### Tuning the in-plane stress of BaSr2Sn3O9 (P4/mmm) through the biaxial strain in the (001) plane

For BaSr2Sn3O9 (P4/mmm), where does the in-plane stress hit 2.315 GPa, to within 0.600 GPa, as we vary the biaxial strain in the (001) plane? We find out with PET-OMAD-S+D3(BJ) in UPET. What we have to work with is a fixed set of settings, namely -1.6, -0.8, +0.8 and +1.6 %.

First we try -0.8 %. That gives -2.930 GPa.

The value so far is too low, and since more stretching needs more tensile stress, the next setting to try is +0.8 %, which gives 2.722 GPa. That result is within the tolerance, and the search ends.